The question is which pressure brings the band gap of KMg4As2P (P4/mmm) to 2.0 eV, within 0.1 eV. Calculations with GLLB-SC in GPAW answer it. Before these calculations, each structure was relaxed with HSE06. The available settings are 0, 1, 2, 3 and 4 GPa. No others can be run.

At 0 GPa, the first result is 2.6 eV. The first setting lay at the edge of the range. The resulting value was too high. The search could only continue in one direction. It continued with 2 GPa. The value there is 2.3 eV. The linear estimate from the last two runs is about 4.0 GPa. The closest setting on offer is 4 GPa. The result is 2.0 eV. This meets the target of 2.0 eV within the tolerance. The search stops after three runs.